### Finding the biaxial strain in the (0001) plane that gives Ga4Tl4Se5S3 (P3m1) a chosen strain normal to the plane

At which biaxial strain in the (0001) plane does the strain normal to the plane of Ga4Tl4Se5S3 (P3m1) reach 0.76 %, within 0.20 %? Calculations with LDA in SIESTA 5.4.2 answer this. The possible settings are -2, -1, +1 and +2 %. Values between them were not calculated.

The first run is made at +1 %. The result is -0.72 %. The result so far was too low. Since a crystal that is stretched in a plane usually gets thinner across it, the next run used -1 %. It gave 0.87 %.

This is within the tolerance, and the search ended. Interpolating between the runs, exactly 0.76 % corresponds to about -0.86 %.